For Li2MnN2 (P-3m1), we search for the strain along [1-100] under uniaxial stress that gives a volume per atom of 8.232 Å³, with a tolerance of 0.005 Å³. The calculations use PBEsol in the unnamed code. Calculations are limited to this set: -1.5, -0.75, 0, +0.75 and +1.5 %.

We start at -0.75 % and get 8.179 Å³.
The result so far is too low. Since stretching a crystal usually gives it more volume, the next run uses +0.75 %, which gives 8.222 Å³.
The direction was right but the step was too small. Going on to +1.5 %, we get 8.245 Å³.
The search ends without a match. The results for +0.75 % and +1.5 %, which sit next to each other, bracket the target of 8.232 Å³, yet both miss it by more than the tolerance. +0.75 % is closer, at 8.222 Å³, and a linear estimate puts the target at about +1.08 %.